The task is to find which of 12 crystals of space group R-3 has an electronic permittivity of 3.5, within 0.1. The electronic permittivity is calculated for one candidate at a time, with PBEsol in the unnamed plane-wave code. Each candidate has already had its minimum direct gap calculated, and these earlier results are summarised below.

| candidate | minimum direct gap (eV) |
|---|---|
| WTeO6 | 2.4 |
| CaPbO3 | 1.8 |
| CaLa2SiO6 | 4.3 |
| Ba2TaBiO6 | 2.5 |
| BaTiO3 | 3.6 |
| Ba2LaTaO6 | 3.8 |
| CaTiO3 | 3.7 |
| Ba2ScBiO6 | 1.9 |
| SrTiO3 | 3.7 |
| RbSbF6 | 5.1 |
| ScInF6 | 6.0 |
| MgTiO3 | 3.7 |

Among crystals of space group R-3, a larger minimum direct gap has mostly gone together with a lower electronic permittivity in earlier results. This trend, which we apply only within crystals of space group R-3, guides our choice.

The first candidate is Ba2TaBiO6, whose electronic permittivity comes out at 5.7. Since the result is above the target, we turn to a crystal with a larger minimum direct gap, namely RbSbF6 (5.1 eV). It gives 2.1. A straight line through the last two results puts the target at a minimum direct gap of about 4.1 eV. Of the candidates left, CaLa2SiO6 comes nearest with 4.3 eV, and it gives 4.7. After three runs, the search stops without finding the crystal it was meant to find. The rule behind the search and the values obtained so far place the wanted minimum direct gap between 4.3 eV and 5.1 eV, but no remaining candidate has a minimum direct gap in that range. Of the crystals computed, CaLa2SiO6 came closest, with 4.7.